Problem: find a crystal among 15 crystals that contain oxygen with a density of 4.399 g/cm³, within 0.090 g/cm³. Method: calculate the density with rigid-ion Morse in LAMMPS 22 Jul 2025, candidate by candidate.

The mean atomic mass of every candidate is already known and is listed below.

| candidate | mean atomic mass (u) |
|---|---|
| BaZrO3 (I4/mcm) | 55.31 |
| Ba3SrO4 (Pm-3m) | 70.45 |
| MgZnGeO4 (C2/m) | 32.33 |
| BaSrZrSnO6 (I4/mmm) | 53.09 |
| Fe2O3 (R-3c) | 31.94 |
| SrCaTiSnO6 (Pmmm) | 39.03 |
| MgTi2MnO6 (R3) | 27.10 |
| Ca3ZnO4 (P-6m2) | 31.20 |
| LiAlCo2O4 (C2/m) | 26.97 |
| CaSiSnO5 (C2/c) | 33.36 |
| CaZrO3 (Pnma) | 35.86 |
| MgSc4ZnO8 (F-43m) | 28.39 |
| CaTiO3 (Pnma) | 27.19 |
| SrMgTi2O6 (I-42m) | 30.37 |
| Ba4CaSn5O15 (P4/mmm) | 56.92 |

Among crystals that contain oxygen, a higher mean atomic mass mostly goes with a higher density, according to earlier results. We use this to choose the next candidate.

We begin with SrCaTiSnO6. Its density comes out as 5.203 g/cm³. Too high. A lower mean atomic mass should help, so the next candidate is CaTiO3, with a mean atomic mass of 27.19 u. It gives 4.018 g/cm³. The linear estimate from the last two results is a mean atomic mass of about 31.00 u. Of the crystals left, Ca3ZnO4, at 31.20 u, is nearest, and it gives 3.326 g/cm³. For Ca3ZnO4, the value went the wrong way, contrary to the rule of thumb. The mean atomic mass clearly does not decide everything, and we go on. To bring the value up, we pick a crystal whose mean atomic mass is higher: CaZrO3, at 35.86 u. The result is 4.609 g/cm³. A straight line through the last two results puts the target at a mean atomic mass of about 35.10 u. Among the remaining candidates, CaSiSnO5 comes nearest, with 33.36 u, and gives 4.430 g/cm³. Since this result lies within the tolerance, this crystal is the one sought.